# Finding the biaxial strain in the (0001) plane that gives MoN (NiAs type) a set mean nearest-neighbour distance

The biaxial strain in the (0001) plane is sought at which the mean nearest-neighbour distance of MoN (NiAs type) comes to 2.1624 Å (tolerance 0.0007 Å). Method: PBEsol in VASP. Only the settings -1, -0.5, 0, +0.5 and +1 % are available for runs.

The run at 0 % comes out at 2.1594 Å. The value is too low. Since stretching a crystal usually moves its atoms apart, the next setting is +1 %, which gives 2.1664 Å.

Drawing a straight line through the last two results gives roughly +0.43 %. The closest setting, +0.5 %, yields 2.1628 Å. The result is close enough to 2.1624 Å, so the search is complete after three runs.